**Matching a target effective electron mass among crystals of space group R3m that contain nitrogen**

This search uses r2SCAN in the unnamed plane-wave code to calculate the effective electron mass of 10 crystals of space group R3m that contain nitrogen, one at a time, until one comes to 0.277 mₑ within 0.040 mₑ. Each candidate's band gap is available from earlier work, summarised here:

```
candidate,band gap (eV)
Y2ScAlN4,0.642
LiCSN,4.770
Cu4SeC4S3N4,2.305
InBN2,1.165
Y2ScInN4,1.222
CuSeCN,2.165
YSc2Al2N5,0.711
Al2GaInBN5,1.474
Sc2Al2InN5,1.261
Y2ScGaN4,0.961
```

Previous results for crystals of space group R3m that contain nitrogen point to a simple pattern. Where the band gap is larger, the effective electron mass is mostly larger as well, and the search follows that. We start with YSc2Al2N5. Its effective electron mass comes out at 0.351 mₑ. Too high, so the next pick has a smaller band gap. That is Y2ScAlN4, at 0.642 eV, and it comes out at 0.281 mₑ. That is a match, which ends the search after two runs.